## Dependence of the density of ZrNb5CN5 (P4mm) on the strain along [001] under uniaxial stress

Calculations with MACE-MPA-0, performed in MACE, are used to find the strain along [001] under uniaxial stress at which ZrNb5CN5 (P4mm) has a density of 7.792 g/cm³, allowing a deviation of 0.007 g/cm³. Calculations are available only at the settings -1.6, -0.8, 0, +0.8 and +1.6 %.

A first calculation at -0.8 % gives a value of 7.805 g/cm³.

The value so far is too high. Since stretching a crystal usually lowers its density, the next run used 0 %, which gave 7.772 g/cm³.

No available setting meets the tolerance. The settings -0.8 % and 0 % are neighbours, and the target of 7.792 g/cm³ lies between their results, but neither result is close enough. The closer of the two is -0.8 %, with 7.805 g/cm³. A straight line between the two results reaches the target at about -0.48 %.